Picking one of the crystals of space group F-43m by its formation energy

Which of 10 crystals of space group F-43m has a formation energy of -2.30 eV/atom, within 0.10 eV/atom? To find out, we calculate the formation energy for one candidate after another with PBE in VASP 6.6.1. From previous calculations we already know the mean nearest-neighbour distance of each candidate. These values are listed here.

| candidate | mean nearest-neighbour distance (Å) |
|---|---|
| K2MgSiO4 | 2.11 |
| MnInNiSn | 2.88 |
| Zn2SeS | 2.40 |
| SrMgTaAlO6 | 2.07 |
| Al4CdCuO8 | 1.96 |
| BaHfTiSnO6 | 2.18 |
| TiCo4W | 2.47 |
| KNaTiF6 | 2.06 |
| MgAu4Sn | 2.94 |
| LiCr4AlS8 | 2.34 |

Earlier results for crystals of space group F-43m show that those with a larger mean nearest-neighbour distance mostly have a higher formation energy, and this guides which candidate to try next.

The first candidate is MnInNiSn, and its formation energy comes out as 0.33 eV/atom. That is too high, so a crystal with a smaller mean nearest-neighbour distance is next: K2MgSiO4, whose mean nearest-neighbour distance is 2.11 Å. It gives -2.37 eV/atom. With this result the search is complete, as this crystal is the one we set out to find.